Which of 12 films that contain cadmium has a band gap of 2.113 eV, within 0.100 eV? Candidates are calculated one at a time with r2SCAN using VASP.

Each candidate has a known mean nearest-neighbour distance from previous calculations. The table shows these values.

```
candidate        crystal structure    film  mean nearest-neighbour distance (Å)
LiCdPtSn(110)                F-43m   6.9 Å                                 2.79
ScCd3(0001)               P6_3/mmc  12.0 Å                                 3.02
ZnCdTe2(11-20)                P3m1   6.6 Å                                 2.65
ZnCdTeSe(11-20)                R3m   6.5 Å                                 2.51
CdZnS2(110)                  I-42d   4.0 Å                                 2.31
CdAg2SiTe4(100)              I-42m  12.5 Å                                 2.61
CdHg2Te3(11-20)               P3m1   9.2 Å                                 2.78
HgCdTe2(11-20)                 R3m   4.7 Å                                 2.76
CdPbTeSe(11-20)                R3m   6.4 Å                                 2.76
Zn2CdSeS2(100)               I-4m2   4.0 Å                                 2.32
CdSe(10-10)               wurtzite   7.6 Å                                 2.59
ZnCdSe2(11-20)                 R3m   6.2 Å                                 2.46
```

Among films that contain cadmium, a larger mean nearest-neighbour distance usually goes with a smaller band gap. The search uses this to pick the next candidate.

The first crystal tried is CdAg2SiTe4(100), with a band gap of 1.005 eV.

The last result is too low. A smaller mean nearest-neighbour distance should help, so Zn2CdSeS2(100) (2.32 Å) is calculated. It gives 2.657 eV.

The linear estimate for the mean nearest-neighbour distance is about 2.42 Å. Of the remaining crystals, ZnCdSe2(11-20) is closest, at 2.46 Å. The value is 2.084 eV.

The search is complete after three runs. This crystal meets the target.